Calculations with PBE, performed with VASP 6.6.1, are used to establish at which biaxial strain in the (001) plane the volume per atom of ZrAlB4 (Pmmm) comes to 9.59 Å³ within 0.02 Å³. The settings open to calculation are restricted to -1, 0, +1 and +2 %.

A value of 9.45 Å³ results from the first run, at 0 %. Because the current result is too low and stretching a crystal usually gives it more volume, the search proceeds to +1 %. The value found there is 9.60 Å³.

This is within the tolerance, and the search ends. Interpolation between the runs places the exact value of 9.59 Å³ at about +0.93 %.